I looked for a crystal among 13 crystals of three elements whose Debye temperature is 180 K, allowing 10 K either way, using PET-OMat-S in UPET on one candidate at a time. From earlier calculations I already have the volume per atom for every candidate, listed below.

| candidate | structure | volume per atom (Å³) |
|---|---|---|
| MnNi2Pt | Pmmm | 12.702 |
| Cd5PbS6 | C2/m | 21.890 |
| SiGe4Sn | Imm2 | 25.248 |
| MnFeNi2 | Pmmm | 11.715 |
| TaNb3Si8 | C222 | 14.800 |
| Fe2CoPb | F-43m | 14.159 |
| Al8CoNi3 | Pm-3m | 15.188 |
| YPbBi2 | P4/mmm | 30.357 |
| MnMoN | P2/c | 11.090 |
| Al3RhN | Pm-3m | 12.343 |
| TiCrSe2 | P-3m1 | 17.944 |
| SmLuTe2 | R-3m | 29.244 |
| Ti2CuMo | Heusler | 15.092 |

I rely on a trend seen in earlier results for crystals of three elements: those with a larger volume per atom mostly have a lower Debye temperature. The first candidate is Fe2CoPb, and its Debye temperature comes out as 278 K. That is too high, so I take a crystal with a larger volume per atom: TiCrSe2, with 17.944 Å³. It gives 351 K. The rule of thumb fails for TiCrSe2: the result moved away from the target. Clearly the volume per atom is not all that matters. I keep searching. To bring the value down I go to a larger volume per atom: SiGe4Sn at 25.248 Å³ gives 312 K. To bring the value down I go to a larger volume per atom: YPbBi2 at 30.357 Å³ gives 124 K. The last two results define a straight line that reaches the target at a volume per atom of about 28.835 Å³. Of the candidates not yet calculated, SmLuTe2 (29.244 Å³) is closest, and its result is 178 K. This is the crystal I was looking for.